This memo records a search for the pressure at which Ti (hcp) reaches a basal-plane product of resistivity and mean free path of 11.96 ×10⁻¹⁶ Ω m², give or take 0.03 ×10⁻¹⁶ Ω m². All runs use PBEsol in VASP. For this check, calculations are possible at 0, 4, 8, 12 and 16 GPa only, and I cannot add intermediate settings.

Starting point: 4 GPa, with a result of 12.10 ×10⁻¹⁶ Ω m². The result lies above the target. To see which way the value moves, I made a second run at 12 GPa. It comes out at 11.82 ×10⁻¹⁶ Ω m².

From the last two runs, a linear estimate points to about 8.0 GPa, so I chose 8 GPa as the nearest available setting. It gives 11.95 ×10⁻¹⁶ Ω m². The result is within tolerance of the target, so no further runs are needed. Total: three runs.